Which of these 11 films with (11-20) faces has an electron affinity of 3.03 eV, give or take 0.07 eV? We go through them one by one, computing the electron affinity with optB88-vdW in VASP. The starting point is a set of structures relaxed with PBEsol, a different method from the one behind these results. From earlier calculations we already know the band gap of each candidate, which is listed here:

```
candidate           crystal structure                     film  band gap (eV)
MgPbSeS(11-20)                    R3m                    4.0 Å           2.48
Be3Si3SbP5(11-20)                   –  11 Å, Sb at the surface           0.32
GaAlAs2(11-20)                    R3m                   16.0 Å           0.96
In3As2P(11-20)                   P3m1                    8.5 Å           0.91
BeSiP2(11-20)                       –   11 Å, P at the surface           0.25
AlBN2(11-20)                        –   7 Å, Al at the surface           2.08
SiGeSn2(11-20)                    R3m          8.6 Å, H-capped           0.88
Al3B5As2N10(11-20)                  –   7 Å, As at the surface           2.16
GaInSbAs(11-20)                  P3m1                   10.7 Å           0.69
K2SeBr2O5(11-20)                    –  12 Å, Se at the surface           2.26
Li4CuAuSb2(11-20)                 R3m                   11.3 Å           0.22
```

We lean on earlier results for films with (11-20) faces here, which show that those with a larger band gap mostly have a smaller electron affinity.

Beginning with GaInSbAs(11-20), we get an electron affinity of 4.30 eV.

The value lies above the target. A crystal with a larger band gap should help, so K2SeBr2O5(11-20) (2.26 eV) is next, giving 3.78 eV.

We're above the target, so we pick MgPbSeS(11-20), whose band gap of 2.48 eV is larger. That gives 3.04 eV.

So the search stops here, since this crystal is the one we were after, found after three runs.